At what biaxial strain in the (0001) plane is the volume per atom of GeSnSb2Te5 (R3m) 31.43 Å³, to within 0.05 Å³? We find out with r2SCAN+rVV10 calculations in VASP. Runs are possible only at -3.6, -2.4, -1.2 and 0 %.

The first try uses 0 % and yields 31.81 Å³.

The current result is too high. It is known that stretching a crystal usually gives it more volume. This points to -1.2 %, which gives 31.41 Å³.

This lies within the tolerance, so the search ends after two runs.

To reach 31.43 Å³ exactly, interpolation suggests a setting of about -1.14 %.